The volume per atom across crystals that contain bismuth and the search for a target value

Among 17 crystals that contain bismuth, we look for a volume per atom of 11.04 Å³, allowing a tolerance of 0.90 Å³. The volume per atom is computed with PBEsol in VASP, one candidate at a time. The following table gives the mean atomic mass, which is known for all candidates.

```
candidate           mean atomic mass (u)
Ba6LiBiN2 (P-6m2)                    107
B6Bi (R-3m)                           39
Al2GaBiO6 (R3)                        43
Al2Ga2Bi3Sb (Pm)                     118
Li6BiSb (R-3m)                        47
AlBBiAs (P3m1)                        80
NiPbBi2O6 (R3)                        78
BaAgBi (P6_3/mmc)                    151
BiO2 (I4_1/amd)                       80
BiSe (NiAs type)                     144
LaIn4Bi3O12 (Pm)                      71
InNi2AuBi (P3m1)                     128
GaBi (zinc blende)                   139
EuReBiSb (I4/mmm)                    167
Ba2Bi2O5 (P2_1/c)                     86
CsLiBi2O6 (R32)                       65
SnBi5 (P-62m)                        194
```

The choice of the next candidate follows a tendency seen in earlier results for crystals that contain bismuth, where a higher mean atomic mass mostly goes with a larger volume per atom.

A first calculation for EuReBiSb yields 24.03 Å³.

Since the result is too high, the next candidate should have a lower mean atomic mass. We choose Ba2Bi2O5, with 86 u, and obtain 18.37 Å³.

Because this is too high, the search moves to Al2GaBiO6, a crystal with a lower mean atomic mass of 43 u. Its result is 10.19 Å³.

The search thus ends with this crystal, which meets the target within the tolerance.